Question: which of 14 films with (010) faces has a band gap of 1.29 eV, within 0.20 eV? The band gap is calculated with r2SCAN+D3(BJ)-ATM in the unnamed plane-wave code, one candidate at a time.

Each candidate has a known mean nearest-neighbour distance from earlier work. The values are these:

```
candidate,crystal structure,film,mean nearest-neighbour distance (Å)
YScInN3(010),Imm2,7.1 Å,2.285
Ga2O3(010),Pbcn,7.5 Å,1.895
Nb2AsP(010),Imm2,5.1 Å,2.509
Al2Cu(010),Cmcm,17.5 Å,2.630
Ag2S3(010),Fdd2,12.3 Å,2.231
La5As4P(010),Immm,6.1 Å,2.959
TaNbO5(010),P2_1/m,5.7 Å,1.858
ZnHg2Te2S(010),–,"13 Å, S at the surface",2.541
LaTaO4(010),P2/c,5.7 Å,1.962
Na2LiRh3O6(010),C2/m,4.7 Å,2.061
YNbO4(010),C2/c,5.5 Å,1.907
Na5LiC6(010),Imm2,6.1 Å,1.861
NbVO5(010),Cm,9.2 Å,1.734
HfSiO4(010),Cmmm,13.0 Å,1.837
```

Earlier results for films with (010) faces show a trend. Those with a larger mean nearest-neighbour distance mostly have a smaller band gap. This guides the choice.

First candidate: YNbO4(010), giving 4.58 eV.

The last result is too high. So a crystal with a larger mean nearest-neighbour distance is next: Al2Cu(010), with 2.630 Å. It gives 0.00 eV.

By a linear estimate the target lies at a mean nearest-neighbour distance near 2.426 Å. Among those left, Nb2AsP(010) is closest (2.509 Å). Its result: 0.00 eV.

Too low. Next comes a crystal with a smaller mean nearest-neighbour distance, YScInN3(010) (2.285 Å). Result: 1.59 eV.

Summary of the search. Expected range of the mean nearest-neighbour distance: 2.285 Å to 2.509 Å. Untried candidates in that range: none. Closest result: YScInN3(010), with 1.59 eV. The search ends without finding the wanted crystal.